Which of 12 crystals that contain nickel has a shear modulus of 82.4 GPa, within 2.0 GPa? To answer this, the shear modulus is calculated candidate by candidate at the MACE-MPA-0 level using MACE. Previously computed values of the volume per atom are collected for all candidates in the following table.

```
candidate,structure,volume per atom (Å³)
Co2NiCu3Ir2,P2,12.40
Fe5Ni4Pt,Pmmm,12.00
FeNi2Te4,spinel,21.49
MnFeNiPdPt4,Amm2,14.54
NiAs2,fluorite,17.12
LaCo4Ni,Cmmm,14.58
Al2NiW,Heusler,13.48
Co2Ni2SiGe3,P1,13.11
NiRuGe2,P2_1,13.68
Fe4Ni3Pt,Cmmm,12.12
ZrInNi2,P6_3/mmc,16.30
Ni7Pd,P2/m,11.56
```

Earlier results for crystals that contain nickel indicate that those with a larger volume per atom mostly have a lower shear modulus, and this trend guides the choice of candidates. For the first candidate, Co2Ni2SiGe3, the calculated shear modulus is 67.8 GPa. The result is below the target, so Fe5Ni4Pt, with a smaller volume per atom of 12.00 Å³, is calculated next and gives 83.1 GPa. As this matches the target within the tolerance, the crystal sought has been found and the search terminates.